Finding the biaxial strain in the (10-10) plane that gives Ge2As2Te5 (P-3m1) the wanted mean nearest-neighbour distance

This entry searches for the biaxial strain in the (10-10) plane at which the mean nearest-neighbour distance of Ge2As2Te5 (P-3m1) is 2.862 Å, allowing 0.002 Å. r2SCAN+rVV10 calculations in the unnamed plane-wave code supply the values. Runs are possible only at the following settings: -2.4, -1.6, -0.8 and 0 %.

At 0 % the result is 2.886 Å. So far the result is too high. It is known that stretching a crystal usually moves its atoms apart. That points to −1.6 % as the next setting, and it gives 2.868 Å. Linearly, the last two runs point to about −2.13 %. The run at −2.4 %, as close as the settings allow, gives 2.859 Å. Result: no suitable setting. −2.4 % and −1.6 % are adjacent, and the target of 2.862 Å falls between their values, though neither is within the tolerance. Of the two, −2.4 % is closer, giving 2.859 Å. Linear interpolation suggests the target would be met at about −2.13 %.

Below is the full list of these runs, in the order in which they were run.

```
strain (%)	mean nearest-neighbour distance (Å)
0	2.886
-1.6	2.868
-2.4	2.859
```